The question here is at which share of Sb replaced by P the shear modulus of AlGa5Sb6 (Cm) reaches 38 GPa, within 1 GPa. We answer it with PET-MAD-S 1.6 calculations in UPET. Runs can be done at 0, 16.7, 50 and 83.3 %, but not at any setting in between or beyond.

The search begins at 16.7 %, with a result of 31 GPa. We are below the target, and with only one run we cannot say which way to go. Trying 50 % gives 38 GPa. That is close enough to the target of 38 GPa, so the search ends after two runs.